The question here is at which biaxial strain in the (001) plane the Fermi velocity of TiNbSi2 (Cmmm) reaches 4.312 ×10⁵ m/s, within 0.002 ×10⁵ m/s. We answer it with calculations using WC in FLEUR. The crystal structures were relaxed beforehand with a different method, PBEsol. Calculations are available only at the following settings: -2.4, -1.2, 0, +1.2 and +2.4 %.

Starting at 0 %, we obtain 4.248 ×10⁵ m/s.

Too low. Since one point says nothing about the direction, we make a second run at +2.4 %, which gives 4.086 ×10⁵ m/s.

A straight line through the last two runs reaches the target at about -0.9 %. The nearest setting available is -1.2 %, which gives 4.311 ×10⁵ m/s.

That is close enough to the target of 4.312 ×10⁵ m/s, and the search ends after three runs.